At which thickness of a film with (101) faces does the density of states near the Fermi level of TiH2 (I4/mmm) come to 0.526 states/eV per atom, to within 0.008 states/eV per atom? We answer this question with PBE calculations in CP2K. The search is restricted to the settings at which runs can be performed, namely 5.1, 7.6, 10.2 and 12.7 Å.

A first calculation at 7.6 Å gives a value of 0.545 states/eV per atom. Because the value is too high and its dependence on the setting is not yet known, a second run follows at 5.1 Å. It gives 0.686 states/eV per atom. The last step went in the wrong direction, so the next run is made on the other side, at 10.2 Å. It gives 0.540 states/eV per atom. We have moved the right way but have not yet gone far enough. A run at 12.7 Å gives 0.521 states/eV per atom. The result therefore meets the target within the tolerance. In total, four runs were needed.